The question is which of 13 crystals that contain nitrogen comes within 20 GPa of an elastic constant C11 of 97 GPa. Calculations with PBEsol in VASP 6.6.1 check one candidate at a time.

From earlier calculations, the candidates have the following formation energies:

```
candidate  structure  formation energy (eV/atom)
AlNO4            I-4                      -1.153
Sn3N4          Fd-3m                       0.036
Al2PN          P-4m2                      -0.761
TiNb2CN2      I4/mmm                      -1.217
Zr2Hf3N5      I4/mmm                      -1.979
Nb2Si2CN        P4mm                      -0.375
Zr3HfN4        Pm-3m                      -1.972
Sc4CN3         Pm-3m                      -1.597
YAl4N5          I4/m                      -1.287
LuAlN2        P4/mmm                      -1.405
YScAl2N4       P-42m                      -1.402
NaLiAsPN4        I-4                      -0.489
AlGa3P3N         R3m                      -0.388
```

Earlier results on crystals that contain nitrogen guide the selection. Where the formation energy is higher, the elastic constant C11 is mostly lower.

We start with YScAl2N4. Its elastic constant C11 comes out as 194 GPa. Since the value is too high, we choose AlNO4, whose formation energy is higher at -1.153 eV/atom. Its result is 100 GPa. This crystal meets the target of 97 GPa. The search ends after two runs.